Suppose we need the volume per atom of Li2NbBiO6 (P4/m) to be 12.0 Å³, within 0.1 Å³. Calculations with r2SCAN in the unnamed code tell us which pressure achieves this. Calculations are available only at the following settings: 0, 4, 8 and 16 GPa.

Starting at 4 GPa, the result is 11.7 Å³. With the result too low, we can rely on a simple physical fact: pressure lowers the volume per atom. The setting that this suggests next is 0 GPa, and it gives 12.0 Å³. That is close enough to the target of 12.0 Å³, and the search stops.